Calculations with BLYP in SIESTA are used to find out which pressure brings the minimum direct gap of TiMnO3 (R3c) to 1.164 eV, to within 0.005 eV. For the relaxation of the crystal structures, r2SCAN was used, a different method from the one behind these values. Calculations can only be carried out at the following settings: 0, 2, 4 and 8 GPa.

At 8 GPa, the first calculation gives 1.089 eV.
Since the first result was too low and it came from the setting at the very end of the range, the search had to move in the only direction left. This led to 4 GPa, which gave 1.138 eV.
The last two results suggest, using a straight line, that the target lies at about 1.9 GPa. The run at 2 GPa, the nearest available setting, gives 1.166 eV.
Since this lies within the tolerance, no further runs are needed.